**Strain along [001] under uniaxial stress as a means to set the mean nearest-neighbour distance of TiNbO4 (P4/mmm)**

At which strain along [001] under uniaxial stress does the mean nearest-neighbour distance of TiNbO4 (P4/mmm) come to 2.1537 Å, within 0.0006 Å? This is answered with MACE-MPA-0 in MACE 0.3.16. The available runs are limited to -0.8, 0, +0.8 and +1.6 %.

At 0 %, the first run gives 2.1458 Å. So far the value is too low. It is known that stretching a crystal usually moves its atoms apart. The search therefore moves to +0.8 %, which gives 2.1498 Å.

A linear estimate from the last two runs puts the target near +1.58 %. The closest available setting is +1.6 %, which gives 2.1538 Å. The result is close enough to the target. The search took three runs.